The task is to find which of 12 crystals of space group Fm-3m comes to an elastic constant C12 of 225.83 GPa, allowing 7.00 GPa. The candidates are calculated with PET-OMat-S in UPET 0.3.1, one at a time. The following table shows the formation energy of the candidates, which is known from earlier calculations.

```
candidate  formation energy (eV/atom)
K2PtCl6                        -1.407
NiMo3                           0.223
CoPt7                          -0.030
TiCu3                          -0.073
Cu7Au                          -0.004
FeCo8Se8                       -0.214
CrAu7                           0.024
SrLaNi2S6                      -0.911
HfZn3                          -0.066
Fe3Ge                          -0.098
Au7Pt                          -0.007
Rb2TaCl6                       -1.823
```

The choice of candidates was guided by a trend seen in earlier results for crystals of space group Fm-3m: those with a higher formation energy mostly have a higher elastic constant C12.

For the first candidate, CrAu7, the calculated elastic constant C12 is 77.52 GPa.

Since the result is below the target, a crystal with a higher formation energy is chosen next. This is NiMo3, whose formation energy is 0.223 eV/atom, and it gives 226.12 GPa.

This is within the tolerance of the target, so this crystal is the one that was looked for.